We search 13 crystals of space group P6/mmm for a volume per atom of 9.07 Å³, within 0.40 Å³, calculating one candidate at a time with rSCAN in VASP.

The table below gives the known mean atomic mass of every candidate.

```
candidate  mean atomic mass (u)
SrPt5                       177
BaPt5                       185
YNi5                         64
TaB2                         68
LiC6                         11
YGa2                         76
FeSb                         89
YP2                          50
NbB2                         38
LaCo5                        72
VB2                          24
ZrB2                         38
YC2                          38
```

Earlier results for crystals of space group P6/mmm show that those with a higher mean atomic mass mostly have a larger volume per atom. This trend guides the choice of candidates. The search begins with VB2. Its volume per atom is 7.76 Å³. Being below the target, this calls for a higher mean atomic mass. NbB2, at 38 u, gives 9.20 Å³. This crystal meets the target of 9.07 Å³ within the tolerance, and the search stops.